# Effective electron mass among crystals of two elements

The task is to find a crystal with an effective electron mass of 0.55 mₑ, within 0.05 mₑ, among 12 crystals of two elements. The effective electron mass of each candidate is computed separately with r2SCAN+rVV10 in VASP.

Earlier calculations give the following values of band gap for the candidates.

| candidate | band gap (eV) |
|---|---|
| Si3Ge (P-4m2) | 0.51 |
| SiO2 (P6_422) | 6.18 |
| Te2C (rutile) | 0.81 |
| TiO2 (P2_1/c) | 2.55 |
| Tl2O (R-3m) | 0.79 |
| Sn3N4 (I-43d) | 0.61 |
| SiGe3 (P-4m2) | 0.56 |
| Na2S3 (Cmc2_1) | 1.49 |
| NaN3 (R-3m) | 4.37 |
| SrO (P4/nmm) | 4.15 |
| Si7Sn (I-42m) | 0.60 |
| SnS (Pnma) | 0.99 |

In earlier results for crystals of two elements, crystals with a larger band gap mostly have a larger effective electron mass. This rule, which applies to crystals of two elements, directs the search.

A first calculation, for NaN3, yields an effective electron mass of 1.46 mₑ. This result is too high. A crystal with a smaller band gap is tried next. That is Na2S3, with a band gap of 1.49 eV. It gives 0.51 mₑ. The search therefore ends with this crystal.